The aim is to find the biaxial strain in the (110) plane that gives MgZn2CdSe4 (P-42m) a density of 4.58 g/cm³, to within 0.01 g/cm³. We run calculations with PET-OMat-S in UPET to find it. Only the following settings are possible for the runs: 0, +0.8, +1.6 and +2.4 %.

We start at 0 %. The result is 4.67 g/cm³. The result was too high, so the setting had to change. From physics, stretching a crystal usually lowers its density. This points to +1.6 %, which gave 4.58 g/cm³. So the target of 4.58 g/cm³ is met within the tolerance. It took two runs.